### Dependence of the mean nearest-neighbour distance of LiSiBO4 (I-4) on biaxial strain in the (001) plane

Calculations with PBEsol, performed in VASP, are used to determine the biaxial strain in the (001) plane at which LiSiBO4 (I-4) attains a mean nearest-neighbour distance of 1.5814 Å, within 0.0005 Å. Runs are restricted to the settings -0.8, 0, +0.8 and +1.6 %.

The initial run is made at 0 % and gives 1.5747 Å.

At this stage the result was too low. It is known that stretching a crystal usually moves its atoms apart. Accordingly, the search moved to +0.8 %, where the calculated value was 1.5779 Å.

A straight line through the last two runs reaches the target at about +1.67 %. The nearest available setting, +1.6 %, gives 1.5813 Å.

As this is within the tolerance of the target value, no further runs were made. The search required three runs.

In order of execution, the runs were as follows.

\begin{tabular}{lr}
\hline
strain (\%) & mean nearest-neighbour distance (Å) \\
\hline
0 & 1.5747 \\
0.8 & 1.5779 \\
1.6 & 1.5813 \\
\hline
\end{tabular}